Target: a net spin moment per atom of 1.7 μB, within 0.1 μB. Candidates: 11 films that contain iron. Each is calculated in turn with PBEsol in SIESTA. Input data: the density of states near the Fermi level of each candidate, from earlier calculations.

| candidate | crystal structure | film | DOS within 0.2 eV of the Fermi level (states/eV per atom) |
|---|---|---|---|
| FePd3(111) | Cu3Au type | 6.6 Å | 0.9 |
| MnFe2Ni3(110) | Pmmm | 4.0 Å | 0.8 |
| FeNiPt(11-20) | P3m1 | 4.0 Å | 1.1 |
| Fe2Ni(110) | I4/mmm | 8.6 Å | 1.0 |
| NbFeO4(010) | Cmmm | 10.1 Å | 0.3 |
| Fe3NiB2(110) | Fmm2 | 3.6 Å | 0.7 |
| FePdSi4(11-20) | R-3m | 3.8 Å | 0.5 |
| FeCoNi(11-20) | P3m1 | 6.1 Å | 1.2 |
| KFe2As2(101) | I4/mmm | 3.6 Å | 0.6 |
| Fe2Ni3(100) | C2/m | 7.2 Å | 1.0 |
| FePd(10-10) | R-3m | 3.9 Å | 0.9 |

Earlier results for films that contain iron show a trend. Those with a higher density of states near the Fermi level mostly have a larger net spin moment per atom. This guides the choice of candidates. Run 1: KFe2As2(101). Result: 0.9 μB. Since the value is too low, Fe2Ni3(100) follows. Its density of states near the Fermi level of 1.0 states/eV per atom is higher. The calculation gives 1.5 μB. A straight line through the last two results puts the target at a density of states near the Fermi level of about 1.1 states/eV per atom. Among those left, FeNiPt(11-20) comes nearest, at 1.1 states/eV per atom. It gives 1.4 μB. The result for FeNiPt(11-20) moved away from the target. This goes against the rule of thumb. The density of states near the Fermi level is not all that counts. Since the value is too low, FeCoNi(11-20) follows. Its density of states near the Fermi level of 1.2 states/eV per atom is higher. The calculation gives 1.7 μB. Its value meets the target of 1.7 μB within the tolerance. The search stops with this crystal.